LiNbFeO4 (Imma): the strain along [100] under uniaxial stress needed for a wanted volume per atom

I search for the strain along [100] under uniaxial stress that brings the volume per atom of LiNbFeO4 (Imma) to 10.61 Å³ ± 0.01 Å³, calculating with LDA in Quantum ESPRESSO 7.5. I can run calculations only at the following settings: -2.4, -1.2, 0, +1.2 and +2.4 %.

At 0 %, the result is 10.69 Å³.

The value so far is too high. Since stretching a crystal usually gives it more volume, I moved to -1.2 %, which gives 10.64 Å³.

From a straight line through the last two points, the target lies at roughly -1.9 %. I use -2.4 % and get 10.59 Å³.

I stop here without a hit. The target, 10.61 Å³, falls between the results for the adjacent settings -2.4 % and -1.2 %, and neither result is close enough. I record -2.4 % as the closest, with 10.59 Å³, and a linear estimate of about -1.9 % for the point where 10.61 Å³ would be reached.